We wanted to find the strain along the line at right angles to a shortest lattice vector under uniaxial stress at which GeBi2Te2S2 (single layer) had a film height of 10.58 Å, give or take 0.01 Å. For that we ran PBEsol in the unnamed plane-wave code. Only the settings 0, +0.8, +1.6 and +3.2 % are admissible for the calculations.

At 0 %, the starting point, the calculation gave 10.69 Å.

That first run, at the outermost setting, gave a value that was too high. Nothing lay past it, so we went the other way to +0.8 %, and the result was 10.66 Å.

The linear estimate from the last two runs put the target at about +2.93 %, so we went to +3.2 %, the nearest available setting. That gave 10.58 Å.

This result was close enough to the target of 10.58 Å, and the search ended after three runs.